The aim was to identify, among 12 crystals that contain nitrogen, a crystal whose elastic constant C44 equals 65.0 GPa to within 5.0 GPa. Calculations at the PET-OMat-S level were run with UPET for one candidate at a time. From earlier calculations, the following values of formation energy are available for the candidates.

```
candidate          formation energy (eV/atom)
Y5Ga2N7 (R3m)                           -1.12
Hf4BS2N (P-3m1)                         -1.38
In5As4N (I-4m2)                         -0.08
HgSiPN (P3m1)                            0.13
GaIn5N6 (P31m)                          -0.05
WN (wurtzite)                           -0.17
ZrMo2N3 (P6_322)                        -0.79
RuMoN2 (P6_3/mmc)                       -0.01
Hf2Ti2NbN5 (I4mm)                       -1.62
VRuN2 (P4/mmm)                          -0.12
Zr4HfC2N3 (R-3m)                        -1.51
Ta2Nb2CN2 (I-4m2)                       -0.83
```

Since, for crystals that contain nitrogen, a higher formation energy has mostly been accompanied by a lower elastic constant C44 in earlier results, candidates are chosen with this in view.

The search was started with Zr4HfC2N3. Its elastic constant C44 was found to be 157.9 GPa. Since the last result was too high, a candidate with a higher formation energy was taken. For ZrMo2N3 (-0.79 eV/atom), 202.4 GPa was obtained. For ZrMo2N3, the deviation from the target increased, in contradiction to the rule of thumb. Factors other than the formation energy must contribute, and further candidates were considered. A result above the target was obtained, so HgSiPN was selected, having a higher formation energy of 0.13 eV/atom. The calculation gave 18.6 GPa. A linear estimate from the last two results placed the target at a formation energy of about -0.10 eV/atom. The nearest candidate left was VRuN2 (-0.12 eV/atom), which gave 49.0 GPa. A linear estimate from the last two results indicated a formation energy of about -0.25 eV/atom. The nearest remaining candidate, WN (-0.17 eV/atom), yielded 64.6 GPa. This crystal meets the tolerance and is recorded as the result of the search, which required five runs.